For Ga2TeS2 (I4_1md), the share of Ga replaced by In is varied until the longitudinal speed of sound reaches 2.806 km/s within 0.030 km/s. Each run is a PBEsol calculation in the unnamed plane-wave code. No values are stored for settings other than 25, 50, 75 and 100 %.

Starting at 100 % gives a value of 2.605 km/s. A first run at the edge of the range gave a value that was too low. Because settings remain on one side only, 75 % is tried next. It gives 2.800 km/s. With the target of 2.806 km/s met within the tolerance, the search ends.